# Looking through crystals that contain titanium for a wanted band gap

The task is to pick out, from 8 crystals that contain titanium, a crystal whose band gap is 2.44 eV within 0.10 eV. Candidates are run one after another with r2SCAN in VASP 6.6.1.

Table of formation energies for the candidates, taken from earlier calculations:

| candidate | structure | formation energy (eV/atom) |
|---|---|---|
| TiNiO3 | R-3 | −2.514 |
| Na3TiCo2O6 | C2/m | −2.051 |
| TiTaRu2 | P4/mmm | −0.609 |
| HfTi3O8 | Immm | −3.477 |
| TiTa3C2 | P3m1 | −0.722 |
| Ti2MoSiC2 | P-6m2 | −0.732 |
| TiSiSnO6 | P1 | −2.596 |
| Ti2Cu3Ag | P3m1 | 0.149 |

In earlier results for crystals that contain titanium, a smaller band gap was mostly found together with a higher formation energy. This steers the choice.

1. Run 1: Ti2Cu3Ag, with a band gap of 0.00 eV.
2. Going to a lower formation energy because the value is too low: Na3TiCo2O6, formation energy −2.051 eV/atom, result 0.38 eV.
3. The value is too low, so the next pick has a lower formation energy. HfTi3O8, with −3.477 eV/atom, gives 2.39 eV.

This is the crystal sought (target 2.44 eV). Search stopped after three runs.